We look for the biaxial strain in the plane normal to [001] at which the minimum direct gap of KZnF3 (cubic perovskite) reaches 5.23 eV within 0.02 eV, and answer this with PBE calculations in the unnamed code. Calculations are possible at 0, +1.8, +2.4 and +3 % and at no intermediate or further settings.

We start at +3 % and obtain 4.91 eV.

A first result below the target at the outermost setting leaves only one direction open. The search therefore turns to +2.4 % and finds 4.97 eV.

The last two runs, joined by a straight line, point to about -0.20 %. At 0 %, the nearest available setting, the result is 5.22 eV.

With this value inside the tolerance, no further run is needed.

The table below lists every run described above in the order in which it was made.

```
strain (%)  minimum direct gap (eV)
3                              4.91
2.4                            4.97
0                              5.22
```